Finding the biaxial strain in the (0001) plane at which MoTeS (R3m) reaches a given band gap

At which biaxial strain in the (0001) plane does the band gap of MoTeS (R3m) come to 0.831 eV, to within 0.008 eV? We answer this question with G0W0@PBE calculations in VASP. The crystal structures used here had previously been relaxed with r2SCAN+D3(BJ). Calculations are available only at the following settings: -2.4, -1.6, -0.8 and 0 %.

The first run, at −1.6 %, gives 0.888 eV. The value exceeds the target, but one run does not tell us which way to proceed. We therefore try −0.8 %, which gives 0.853 eV. A straight line through the last two runs reaches the target at about −0.30 %. The nearest available setting is 0 %, which gives 0.814 eV. The settings −0.8 % and 0 % are neighbours, and their results bracket the target of 0.831 eV. Neither result, however, lies within the tolerance. The closer of the two is 0 %, with 0.814 eV. A straight line between the two results reaches the target at about −0.35 %.